Using VASP with PBE, I looked for the strain along [100] under uniaxial stress at which the volume per atom of Ga5As3P2 (I-4m2) came to 22.592 Å³, allowing a deviation of 0.010 Å³. Only the settings -1, -0.5, 0, +0.5 and +1 % were available for runs, so I could not check anything in between.

The starting point was -0.5 %, and the run there gave 22.465 Å³. The result so far was too low, and stretching a crystal usually gives it more volume. That pointed to 0 % as the next setting, which gave 22.531 Å³.

From a linear estimate based on the last two runs, the target lay at about +0.46 %. I used +0.5 %, the nearest setting available, and got 22.595 Å³. With that run inside the tolerance, the search was complete after three runs.

The table below lists every run from above, in the order it was made.

```
strain (%)  volume per atom (Å³)
-0.5                      22.465
0                         22.531
0.5                       22.595
```